## Which of the films with (11-20) faces that contain selenium has the wanted minimum direct gap?

Using LDA in GPAW 26.7.0, we calculate the minimum direct gap of 14 films with (11-20) faces that contain selenium one at a time until one reaches 1.2 eV, within 0.1 eV. The next table collects the mean nearest-neighbour distance for each candidate, as found in earlier calculations.

\begin{tabular}{lrrr}
\hline
candidate & crystal structure & film & mean nearest-neighbour distance (Å) \\
\hline
LiBSe2(11-20) & P3m1 & 3.5 Å & 2.04 \\
Pb2TeSe(11-20) & R-3m & 4.4 Å & 2.84 \\
Zn2CdSe3(11-20) & P3m1 & 4.0 Å & 2.37 \\
Cd3Te2Se(11-20) & P3m1 & 6.7 Å & 2.64 \\
Cd2TeSe(11-20) & P3m1 & 6.6 Å & 2.60 \\
TlBiTeSe(11-20) & R3m & 8.7 Å & 2.83 \\
MgSnSeS(11-20) & R3m & 5.9 Å & 2.54 \\
Pb3TeSeS(11-20) & P3m1 & 4.3 Å & 2.76 \\
MgZnSe2(11-20) & R3m & 6.1 Å & 2.40 \\
Pb3SeS2(11-20) & P-3m1 & 4.2 Å & 2.69 \\
Ge2SnTe2Se(11-20) & P3m1 & 8.3 Å & 2.69 \\
Hg2TeSe(11-20) & P3m1 & 8.8 Å & 2.62 \\
NaAlSeS(11-20) & R3m & 9.0 Å & 2.43 \\
Zn2SeS(11-20) & P3m1 & 3.8 Å & 2.26 \\
\hline
\end{tabular}

The choice follows a trend seen in earlier results for films with (11-20) faces that contain selenium. Those with a larger mean nearest-neighbour distance mostly have a smaller minimum direct gap.

We begin the search with Pb3TeSeS(11-20) and obtain 1.5 eV. Since the value lies above the target, we move to a larger mean nearest-neighbour distance and take Pb2TeSe(11-20), at 2.84 Å. It yields 1.2 eV. This crystal meets the requirement, and we end the search.